The task: find the pressure at which Be (hcp) has a maximum zone-centre phonon frequency without LO shift of 697.48 cm⁻¹, give or take 2.00 cm⁻¹. Calculations with PBEsol, run in Quantum ESPRESSO 7.5, will answer it. Keep in mind that runs can only be done at the following settings: 0, 1.5, 3, 4.5 and 6 GPa.

The first calculation, at 4.5 GPa, gives 730.67 cm⁻¹.

This value is above the target, and one point alone does not show the direction to move. A second run at 3 GPa gives 720.07 cm⁻¹.

A straight line through the last two runs reaches the target at about -0.2 GPa. The nearest available setting is 0 GPa, which gives 697.53 cm⁻¹.

Here the result matches the target of 697.48 cm⁻¹ within the tolerance, and the search ends.